This search goes through 17 crystals that contain caesium, calculating one Debye temperature at a time with PBEsol in VASP, until one comes within 4 K of 168 K. We already have the mean atomic mass for all candidates, as listed below.

| candidate | structure | mean atomic mass (u) |
|---|---|---|
| CsK2P | Heusler | 61 |
| CsBaBr3 | Pnma | 102 |
| Cs2TaNbO6 | P4/mmm | 64 |
| CsKBr2 | P4/mmm | 83 |
| Cs2IBr | P4/mmm | 118 |
| Cs3Br2Cl | P-3m1 | 99 |
| CsSbF6 | R-3 | 46 |
| Cs2TeI6 | Fm-3m | 128 |
| Cs2TeBr6 | Fm-3m | 97 |
| CsSnICl2 | P4/mmm | 90 |
| CsNa2Sb | Heusler | 75 |
| Cs2ScAgF6 | Fm-3m | 53 |
| Cs2PbCl6 | Fm-3m | 76 |
| CsSn2AsBr2 | P-6m2 | 101 |
| CsKTl2O2 | P-1 | 102 |
| Cs3RbI2Br2 | I4mm | 112 |
| Cs2Pb2O3 | R-3m | 104 |

We can narrow the search with a trend seen in earlier results for crystals that contain caesium: those with a higher mean atomic mass mostly have a lower Debye temperature.

The search starts with Cs3Br2Cl, which gives 145 K. The value lies below the target. We therefore choose a crystal with a lower mean atomic mass, namely CsSnICl2 (90 u), which gives 154 K. From a linear estimate, a mean atomic mass of about 76 u should hit the target. Of the remaining crystals, Cs2PbCl6 is closest at 76 u, and its result is 127 K. Here the rule of thumb fails: the result for Cs2PbCl6 lies further from the target. Other things besides the mean atomic mass matter, and we go on. Since the result is below the target, we look for a lower mean atomic mass. Cs2TaNbO6, at 64 u, gives 552 K. Drawing a straight line through the previous two points, the target should be near a mean atomic mass of 75 u. The nearest remaining candidate is CsNa2Sb, at 75 u, which gives 165 K. This result meets the tolerance, so this crystal is the one we wanted.